For WMoO6 (P4/n), the biaxial strain in the (001) plane is varied until the volume per atom is within 0.020 Å³ of 14.517 Å³. All runs use PBE in VASP. The permitted settings are 0, +0.5, +1 and +1.5 %. No other values can be requested.

The first run, at 0 %, gives 14.206 Å³.

Value so far: too low. Physically, stretching a crystal usually gives it more volume. The search therefore moves to +1 %, with the result 14.435 Å³.

From the last two points, a straight line predicts the target at about +1.36 %. Running at +1.5 %, the nearest available value, gives 14.521 Å³.

With 14.521 Å³ at +1.5 %, the target of 14.517 Å³ is met after three runs.

The runs described above are listed below in the order in which they were made.

| strain (%) | volume per atom (Å³) |
|---|---|
| 0 | 14.206 |
| 1 | 14.435 |
| 1.5 | 14.521 |